This section searches 13 crystals that contain cobalt for one whose density of states at the Fermi level equals 0.341 states/eV per atom, allowing a deviation of 0.030 states/eV per atom. Each candidate is calculated separately in the unnamed plane-wave code with r2SCAN. The table below gives the mean atomic mass of the candidates, known before the search begins.

```
candidate        structure  mean atomic mass (u)
CoCu5Sn2              Pmm2                 76.76
CoSi2               I4/mmm                 38.37
FeCo3           Cu3Au type                 58.16
Co2NiSi6            I4/mmm                 38.34
CoIr3Si4                Pm                 93.49
MnFe2Co2NiPdPt         R3m                 80.59
Fe5Co3Ni2             Cmmm                 57.34
CoTe             NiAs type                 93.27
CoSn             NiAs type                 88.82
CoAsO3                P4mm                 36.37
CoB                   Pnma                 34.87
MnCoNiW               Fmmm                 89.10
CoCuSi4               R-3m                 39.14
```

Earlier results for crystals that contain cobalt show that those with a higher mean atomic mass mostly also have a higher density of states at the Fermi level. This tendency guides the choice of candidates here.

1. Starting with MnCoNiW, the calculated density of states at the Fermi level is 1.073 states/eV per atom.
2. Since the result exceeds the target, the next candidate is chosen with a lower mean atomic mass. This is CoB (Pnma), with a mean atomic mass of 34.87 u, and its calculation yields 0.116 states/eV per atom.
3. The result is below the target, which points to a crystal with a higher mean atomic mass. For Fe5Co3Ni2, with a mean atomic mass of 57.34 u, the value obtained is 0.863 states/eV per atom.
4. Linear estimation from the two latest results indicates a mean atomic mass of about 41.64 u. Of those remaining, CoCuSi4 (39.14 u) is the nearest, and it gives 0.240 states/eV per atom.

The search ends here without success. On the basis of the results so far and the rule that directed the search, the wanted crystal would have a mean atomic mass between 39.14 u and 57.34 u. Among the candidates not yet tried, none lies in this interval. The closest value reached was CoCuSi4's, 0.240 states/eV per atom.